Biaxial strain in the (010) plane that gives Ba3Al2Si2 (Immm) the wanted mean nearest-neighbour distance

This run series determines the biaxial strain in the (010) plane at which the mean nearest-neighbour distance of Ba3Al2Si2 (Immm) reaches 2.9694 Å, within 0.0020 Å. Each run is a PET-OMAD-S calculation in UPET. Calculations are restricted to the settings 0, +1, +2 and +3 %.

The first run is at +2 %. It gives 2.9582 Å.

The current value is too low. It is known that stretching a crystal usually moves its atoms apart. The search therefore moves to +3 %, which gives 2.9699 Å.

This meets the tolerance. The workflow ends the search.